There are 14 candidates, all of them crystals of space group P-3m1. We want one with a shear modulus of 13 GPa, accurate to 3 GPa. The calculations use MACE-MPA-0+D3(BJ), run in MACE 0.3.16. Earlier calculations provide one number per candidate, the formation energy. The table shows them.

| candidate | formation energy (eV/atom) |
|---|---|
| LaIn2SbO6 | -2.1032 |
| Ba3HfSn2O9 | -2.8603 |
| YSc2N3 | -1.9954 |
| Cd3H4O5 | -1.2059 |
| HfZnAl2O6 | -2.8717 |
| LaIn2AsO6 | -1.9464 |
| Mg3H4O5 | -2.1060 |
| NaAg3C2O6 | -1.0880 |
| LaIn2PO6 | -1.8092 |
| Ce2SnO6 | -2.9920 |
| SrCa2Se3 | -2.1296 |
| GeSn4Se10 | -0.3623 |
| TiSn3Se8 | -0.5654 |
| YScAl2O6 | -3.4573 |

For crystals of space group P-3m1, earlier results link the formation energy to the shear modulus. A higher formation energy mostly comes with a lower shear modulus. The search follows this trend.

Step 1: calculate TiSn3Se8. The result is 17 GPa. Too high. Next comes GeSn4Se10, with a higher formation energy of -0.3623 eV/atom. It yields 15 GPa. The result agrees with the target 13 GPa within the tolerance. The search ends with this crystal after two runs.